**Setting the in-plane stress of Zn2CdTeS2 (P3m1) by biaxial strain in the (11-20) plane**

Sought here is the biaxial strain in the (11-20) plane at which Zn2CdTeS2 (P3m1) attains an in-plane stress of 1.40 GPa, within 0.10 GPa, as calculated with Stillinger-Weber in LAMMPS 22 Jul 2025. Runs are restricted to -1, -0.5, +0.5 and +1 %, and no intermediate settings can be computed.

The first run, at −0.5 %, gives −0.71 GPa. It is known that more stretching needs more tensile stress. As the current value is too low, the next setting is +0.5 %, and it gives 0.68 GPa.

The last two runs, joined by a straight line, point to about +1.02 %. Taking the nearest setting, +1 %, gives 1.33 GPa. This lies within the tolerance, and the search ends here.